Among 11 crystals of 5 elements, one is sought with a bulk modulus of 141.76 GPa, within 6.00 GPa. Since each bulk modulus must be calculated with SevenNet-l3i5+D3(BJ) in SevenNet 0.13.0, the candidates are taken one by one.

Earlier calculations give the formation energy for each candidate, as shown below.

| candidate | formation energy (eV/atom) |
|---|---|
| BaSrZrTiO6 (F-43m) | -3.25 |
| Sr3TaGa3Si2O14 (P321) | -2.74 |
| Mg2Zn6TeSeS6 (Cm) | -0.88 |
| KLiNbSbO6 (R3) | -2.05 |
| Y4NbBi2SbO14 (C2/m) | -2.61 |
| BaNaHfNbO6 (F-43m) | -2.95 |
| ZrHfSiGeO8 (Pm) | -2.74 |
| Mg3ZnCd2Se3S3 (P31m) | -1.01 |
| NaLiNbSbO6 (R3) | -2.09 |
| ZrHfSn2Se2S6 (P3m1) | -1.01 |
| NbInSiGeO8 (I-4m2) | -2.14 |

For crystals of 5 elements, earlier results indicate that a higher formation energy mostly goes with a lower bulk modulus, and the choice of candidates is guided by this. For Mg3ZnCd2Se3S3, taken first, the result is 55.05 GPa. Since the value lies below the target, NbInSiGeO8 follows, with its lower formation energy of -2.14 eV/atom. It yields 202.16 GPa. The result exceeds the target. The next candidate therefore has a higher formation energy: KLiNbSbO6 (-2.05 eV/atom), which gives 124.02 GPa. Too low. We move to a lower formation energy and take NaLiNbSbO6, whose formation energy is -2.09 eV/atom. The result is 141.61 GPa. This crystal is therefore the one that was sought, and the search ends here.